**Matching a target longitudinal speed of sound among crystals that contain aluminium**

To identify which of 8 crystals that contain aluminium has a longitudinal speed of sound of 6.69 km/s within 0.10 km/s, we calculate the candidates one at a time with r2SCAN in VASP 6.6.1.

The following table gives the volume per atom of each candidate as obtained in earlier calculations.

```
candidate     structure  volume per atom (Å³)
AlAgTe2           I-42d                 30.68
YAl2        cubic Laves                 20.16
Sc4AlInN6          C2/m                 11.17
AlIn2N3           P-3m1                 11.18
Al2CuAsSe2        I-4m2                 22.02
YAl3         Cu3Au type                 19.08
AlInBi2           P-4m2                 35.23
Al3SbAs2          I-4m2                 24.97
```

Earlier results for crystals that contain aluminium show that those with a larger volume per atom mostly have a lower longitudinal speed of sound, and this trend guides the choice among the candidates.

The first candidate, AlInBi2, gives 3.18 km/s.

The value falls short of the target, and we choose YAl2, whose volume per atom is smaller at 20.16 Å³. It gives 6.67 km/s.

The result identifies this crystal as the one sought.